## Locating the share of Ge replaced by Si at which Ge3Sn3N8 (Imm2) reaches the wanted lattice parameter b

This search fixes the share of Ge replaced by Si for which Ge3Sn3N8 (Imm2) reaches a lattice parameter b of 6.0368 Å, give or take 0.0090 Å. Calculations: PBEsol, the unnamed code. The only settings we can calculate are 0, 33.3, 66.7 and 100 %.

The run at 100 % gives 6.0163 Å.

At the extreme setting tried first, the value is too low, so only one direction is open. The next run takes 66.7 % and returns 6.0590 Å. Neither 66.7 % nor 100 % gives a result within the tolerance of the target value, although 6.0368 Å lies between them and the two settings are neighbours. 100 % is closer, at 6.0163 Å. Drawing a straight line between the two results, the target falls at about 84 %.